### Search for a target bulk modulus among crystals of space group I4mm

Among 12 crystals of space group I4mm, one with a bulk modulus of 167 GPa within 7 GPa is sought. Candidates are calculated one after another using r2SCAN in the unnamed code. The formation energy of every candidate is known from earlier calculations and is given in the following table.

```
candidate,formation energy (eV/atom)
LaAl3Hg,-0.45
BaSr2CaSb2O,-1.81
Ca4BiAsO,-1.84
TiWGe,-0.21
Ta2V2Si4As3P,-0.50
TaWGe,0.07
WSiGe,-0.06
Ca4BiSbO,-1.80
VWGe,-0.02
Ca4BiPO,-1.81
BaCa3Cl4F4,-3.51
Ba4I2BrClF4,-3.41
```

Earlier results for crystals of space group I4mm show that those with a higher formation energy mostly have a higher bulk modulus. This trend guides the choice of candidates.

VWGe is taken first and gives 221 GPa. Since the result is too high, Ta2V2Si4As3P is chosen next for its lower formation energy (-0.50 eV/atom). Its calculation yields 167 GPa. This crystal thus meets the target of 167 GPa within the tolerance and ends the search after two runs.